The task is to find the strain along [100] under uniaxial stress at which Mg2As2O7 (C2/m) has a transverse strain of 0.213 %, within 0.050 %. The calculations are carried out with CHGNet 0.3.0 in the chgnet package. Calculations can only be run at the following settings: -1.6, -0.8, +0.8 and +1.6 %.

The first run, at +1.6 %, gives −0.445 %. Our value is too low. It is known that a crystal that is stretched in one direction usually shrinks across it, so the search continues with +0.8 %. This gives −0.231 %.

A linear estimate from the last two runs puts the target at about −0.86 %. The nearest setting we can use is −0.8 %, giving 0.227 %. That is within the tolerance, so the search finishes after three runs.